Among 14 films with (100) faces, one with an ionisation energy of 4.822 eV (tolerance 0.090 eV) is sought. Each candidate is calculated separately, PBEsol+D3 in SIESTA 5.4.2. All geometries come from a prior relaxation with PBEsol.

Earlier calculations give the band gap of each candidate:

```
candidate          crystal structure    film  band gap (eV)
ZnGeN2(100)                   Pna2_1  13.6 Å            1.2
Si2GeN4(100)                  P2_1/m  13.5 Å            1.3
Ga2AsP(100)                    P-4m2  17.7 Å            0.9
ZnCd2SeS2(100)                 I-4m2   8.1 Å            1.7
CuBiS2(100)                     Pnma  15.4 Å            0.3
AlB2N3(100)                    I-4m2   8.1 Å            1.5
CaCdF4(100)                     C2/m   6.2 Å            4.5
Cd5Te3Se2(100)                 I-4m2   4.5 Å            2.0
MgSiN2(100)                   Pna2_1   5.3 Å            2.5
NaLiAl2Se4(100)               C222_1   9.1 Å            1.2
MgZn4S5(100)                     I-4   4.3 Å            2.3
GaInO3(100)                     C2/m  12.7 Å            1.7
AlGaAg2As2I2(100)                 C2   9.2 Å            0.6
Na2MgCl4(100)                   Pbam   6.9 Å            4.3
```

For films with (100) faces, earlier results link band gap and ionisation energy: where the band gap is larger, the ionisation energy is mostly higher as well. This sets the order of the search.

Starting with MgZn4S5(100): 6.357 eV. The result is too high. Moving to a smaller band gap, AlGaAg2As2I2(100) at 0.6 eV gives 4.739 eV. This crystal is the one that was looked for, and the search ends.